Finding the right longitudinal speed of sound among crystals of space group Cm that contain germanium

Which of 14 crystals of space group Cm that contain germanium has a longitudinal speed of sound of 7.7 km/s, to within 0.2 km/s? To find out, the longitudinal speed of sound is calculated for one candidate at a time with MACE-MPA-0 in MACE.

Each candidate comes with a known mean atomic mass, listed here:

```
candidate      mean atomic mass (u)
Ge4SN4O                       39.46
Si13Ge                        31.27
VAlMoGe3                      65.29
Sc4HfSi2GeO14                 32.32
Ge4Sn3C3                      68.27
Si4Ge4Sn3Pb                   80.52
Si5GeSn2C2                    47.45
Si2Ge2SnPb                    87.89
Si4Ge4SnPb3                   95.26
Li2GeSe3                      53.90
Si3GeSn2                      65.72
Zr3GeSn2                      97.29
Si18GeSn                      34.84
Cu2GeTe3                      97.09
```

For crystals of space group Cm that contain germanium, past results indicate that the mean atomic mass and the longitudinal speed of sound tend to move in opposite directions. A higher mean atomic mass therefore points to a lower longitudinal speed of sound, which informs the next choice. The search opens with Si3GeSn2, and the result is 4.8 km/s. Too low, so we turn to a lower mean atomic mass, choosing Si13Ge (31.27 u), which gives 7.7 km/s. This crystal is the one the search set out to find.